### Adjusting the volume per atom of BaSi2 (CdI2 type) by strain along [1-100] under uniaxial stress

Using PBEsol in VASP, we look for the strain along [1-100] under uniaxial stress at which BaSi2 (CdI2 type) reaches a volume per atom of 24.170 Å³, allowing a deviation of 0.010 Å³. The calculations can only be run at the following settings: -3, -2, -1 and 0 %.

At 0 %, the starting point, the result is 24.437 Å³. As stretching a crystal usually gives it more volume, and the present value is too high, the search moves towards -2 %. With this setting we obtain 24.253 Å³. From a straight line through the two latest points, the target should lie near -2.9 %. The closest setting available, -3 %, yields 24.175 Å³. This is within the tolerance of the target, so the search ends here.